I searched 11 crystals that contain hafnium for one with a band gap of 3.045 eV, allowing 0.200 eV either way. The band gap of each candidate came from a separate revTPSS calculation in VASP.

Here is the mean nearest-neighbour distance of each candidate, taken from earlier calculations:

| candidate | mean nearest-neighbour distance (Å) |
|---|---|
| ZrHfTi2O8 (I-4) | 1.92 |
| BaHfAl2O6 (P4/mmm) | 2.00 |
| HfO2 (Pca2_1) | 2.06 |
| Hf2SiSnO8 (I-4m2) | 1.85 |
| Hf2SiGeO8 (I-4m2) | 1.76 |
| HfMoSiC (R3m) | 2.28 |
| ZrHfTi2Si4Ge4 (C222) | 2.62 |
| HfTaC2 (P-3m1) | 2.29 |
| ZrHf2TiO8 (I-42m) | 1.98 |
| HfPtSi (half-Heusler) | 2.61 |
| HfTiCN (P3m1) | 2.20 |

For crystals that contain hafnium, earlier results suggest a trend: the mean nearest-neighbour distance and the band gap tend to move in opposite directions, so those with a larger mean nearest-neighbour distance mostly have a smaller band gap. This guides which one to pick. I started with BaHfAl2O6, which gives 2.070 eV. This is less than the target, which points toward a smaller mean nearest-neighbour distance. Hf2SiSnO8, with 1.85 Å, gives 3.437 eV. A linear estimate from the last two runs gives a mean nearest-neighbour distance of roughly 1.89 Å. The nearest crystal still available is ZrHfTi2O8 (1.92 Å), with a result of 3.138 eV. That is close enough to 3.045 eV, so the search stops with this crystal.